## Search over biaxial strain in the (001) plane for a target mean nearest-neighbour distance in Nb3Sn (Pm-3n)

We looked for the biaxial strain in the (001) plane at which Nb3Sn (Pm-3n) has a mean nearest-neighbour distance of 2.704 Å, to within 0.001 Å, using PET-OMAD-S in UPET. Calculations could be set up at 0, +0.5, +1 and +1.5 % and at no other settings.

Starting at 0 %, we obtained 2.707 Å.

After the first run at the end of the range gave too high a value, the only settings left were on one side of it. We ran +1 % next. The result was 2.700 Å.

Following a straight line through the last two points, the target should be reached near +0.43 %. We used +0.5 %, the nearest available setting, and obtained 2.704 Å.

This was within the tolerance, so the search ended after three runs.

The following table lists the runs in the order in which they were done.

| strain (%) | mean nearest-neighbour distance (Å) |
|---|---|
| 0 | 2.707 |
| 1 | 2.700 |
| 0.5 | 2.704 |